Finding the biaxial strain in the (001) plane at which BaSrTi2O6 (P4/mmm) reaches a target density

This part of the report searches for the biaxial strain in the (001) plane that gives BaSrTi2O6 (P4/mmm) a density of 5.596 g/cm³, within 0.008 g/cm³, based on calculations with rigid-ion Morse in LAMMPS 22 Jul 2025. Only the settings -1.5, -0.75, 0, +0.75 and +1.5 % were available for the runs.

The first run, at 0 %, gives 5.558 g/cm³. It is known that stretching a crystal usually lowers its density. As the current value was too low, this pointed towards -1.5 %, and that run returned 5.633 g/cm³. The last two runs give a straight line that meets the target at roughly -0.76 %, and the run at the closest available setting, -0.75 %, gives 5.598 g/cm³. Since this result lies within the tolerance, the search was complete after three runs.